To determine the strain along [1-100] under uniaxial stress at which BN (P6_3/mmc) attains a minimum direct gap of 3.292 eV, within 0.004 eV, a series of GFN1-xTB calculations was carried out in tblite 0.8.0. Calculations are available only at -1, 0, +1 and +2 %, so the search is confined to these settings.

The value obtained at −1 %, the starting point, is 3.378 eV. With the first run placed at one end of the range of settings and its result too high, the remaining candidates all lay on one side, and the following run, at 0 %, gave 3.349 eV. From the last two runs, a linear estimate puts the target at roughly +2.0 %. The closest setting that can be used is +2 %, where the value is 3.292 eV. The result of 3.292 eV at +2 % lies within the tolerance, and the search ends after three runs.

In the table below, the runs described above appear in the sequence in which they were performed.

| strain (%) | minimum direct gap (eV) |
|---|---|
| −1 | 3.378 |
| 0 | 3.349 |
| 2 | 3.292 |